For SiO2 (P6_3/mmc), the share of Si replaced by Sn is changed until the lattice parameter a comes to 5.3059 Å, within 0.0500 Å. Method: PBEsol. Program: SIESTA. Runs are available only at 0, 25, 50, 75 and 100 %.

First run: 25 %, giving 5.4541 Å. That is too high. One run does not show which way to go. A second run is made at 75 %. It gives 6.0103 Å. A linear estimate from the last two runs puts the target at about 12 %. The next run is at 0 %, the nearest setting. Result: 5.2773 Å. That is close enough to 5.3059 Å. Search done after three runs.

Each run from the text above is listed here in the order it was done.

| share replaced (%) | a (Å) |
|---|---|
| 25 | 5.4541 |
| 75 | 6.0103 |
| 0 | 5.2773 |